For AlNi (CsCl type), we want the pressure that gives a density of 6.07 g/cm³ within 0.02 g/cm³. Calculations with PBE in VASP 6.6.1 settle this. Keep in mind that runs can be done only at 0, 3, 6, 9 and 12 GPa.

Starting at 9 GPa, we get 6.18 g/cm³. So far the result is too high, and pressure raises the density. That points to 3 GPa as the next setting. It gives 5.98 g/cm³. A linear estimate from the last two runs puts the target near 5.7 GPa. We run at 6 GPa, the closest setting available, and get 6.08 g/cm³. The result lies within the tolerance, and the search is done after three runs.